**Search over the strain along [001] under uniaxial stress for a desired mean nearest-neighbour distance of Si4GeC3 (Cm)**

The target is a mean nearest-neighbour distance of 1.9505 Å for Si4GeC3 (Cm), to within 0.0005 Å. Runs with PET-OMAD-S in UPET at different values of the strain along [001] under uniaxial stress are used to locate it. Only the settings -2, -1, 0, +1 and +2 % were available for the runs.

We begin at 0 %, which yields 1.9454 Å. Because stretching a crystal usually moves its atoms apart, a result that is too low tells us which side of the range to try next. We therefore choose +1 % and obtain 1.9477 Å. A straight line through the last two runs reaches the target at about +2.2 %. The nearest available setting is +2 %, which gives 1.9506 Å. This is within the tolerance, and the search ends with three runs in total.

The runs are gathered below in the order they were performed.

| strain (%) | mean nearest-neighbour distance (Å) |
|---|---|
| 0 | 1.9454 |
| 1 | 1.9477 |
| 2 | 1.9506 |